### A search of crystals of space group P3m1 that contain nitrogen for a given Young's modulus

The question to be answered is which of 9 crystals of space group P3m1 that contain nitrogen has a Young's modulus of 433.52 GPa, within 7.00 GPa. The Young's modulus is calculated for one candidate at a time with PET-MAD-S 1.6 in UPET 0.3.1.

The following values of the formation energy are available from earlier calculations.

| candidate | formation energy (eV/atom) |
|---|---|
| Ga2SbAsN2 | 0.2273 |
| AlIn2As2N | −0.3166 |
| HfTi2MoN4 | −1.5066 |
| B3AsPN | −0.0970 |
| Al2PN | −0.8160 |
| Al2Ga3InN6 | −0.8520 |
| NbVN2 | −1.0045 |
| ZrZnN2 | −1.1739 |
| LaScAlN3 | −1.4672 |

For crystals of space group P3m1 that contain nitrogen, earlier results indicate that the Young's modulus is mostly lower where the formation energy is higher. This trend is used in choosing the next candidate.

The first candidate is ZrZnN2, and its Young's modulus is found to be 234.10 GPa. The value lies below the target. A candidate with a lower formation energy is therefore needed, and HfTi2MoN4, with −1.5066 eV/atom, is calculated, giving 430.86 GPa. This crystal is therefore the one sought, and the search is ended.